To determine which of 11 crystals of space group P3m1 has an effective hole mass of 0.359 mₑ (tolerance 0.010 mₑ), successive LDA calculations were performed in VASP 6.6.1, one candidate at a time. The minimum direct gap of each candidate, as obtained in earlier calculations, appears in the table below.

```
candidate,minimum direct gap (eV)
AlGaIn4N6,0.365
ZnCd3S4,1.114
YAl4GaN6,2.581
Mg3ZnS4,2.649
MgZn2CdO4,0.568
MgZrN2,2.913
Al4TeSe2S,1.233
Al5BPN5,1.583
Ga7InP8,0.837
Ga2CS,1.409
MgPbTeSe,1.212
```

Earlier data for crystals of space group P3m1 suggest that the minimum direct gap and the effective hole mass vary together: where the minimum direct gap is larger, the effective hole mass is mostly larger as well. The choice of candidates followed this pattern.

The search started with MgZrN2, yielding 0.561 mₑ.

Since the value was too high, Al5BPN5 was calculated next, its minimum direct gap of 1.583 eV being smaller. The result was 0.396 mₑ.

A straight line through the last two results places the target at a minimum direct gap of about 1.285 eV. Of the remaining candidates, Al4TeSe2S (1.233 eV) comes closest, and it gave 0.303 mₑ.

A linear estimate based on the two latest results puts the target near a minimum direct gap of 1.444 eV. The nearest remaining candidate is Ga2CS, with 1.409 eV, which yielded 0.364 mₑ.

As the value lies within the tolerance, this is the crystal sought, found after four runs.